Our aim is a volume per atom of 27.391 Å³ for Pb2SeS (P2/m), within 0.050 Å³, by choosing the biaxial strain in the (010) plane. We find the right setting through PBEsol calculations done with the unnamed code. Calculations can be run only at the settings -1, 0, +1 and +2 %.

We begin at 0 %, which gives 27.024 Å³.

The result is too low. Physics helps with the next choice here: stretching a crystal usually gives it more volume. Following this, we move to +1 %, which gives 27.360 Å³.

Since this falls within the tolerance, the search ends after two runs.